Calculations with PBE in VASP 6.6.1 were made to find at which share of Se replaced by S the lattice parameter b of HfSnTe2Se2 (single layer) would come to 6.911 Å, with a tolerance of 0.010 Å. Only the settings 0, 25, 50, 75 and 100 % were open to calculation.

The value obtained in the first run, at 0 %, was 6.964 Å. The first run used the extreme setting at one end of the available range, and its value was already too high. Only settings on one side of it could therefore bring the value down, and the next run used 25 %, which gave 6.911 Å. With this value inside the tolerance, the search was complete after two runs.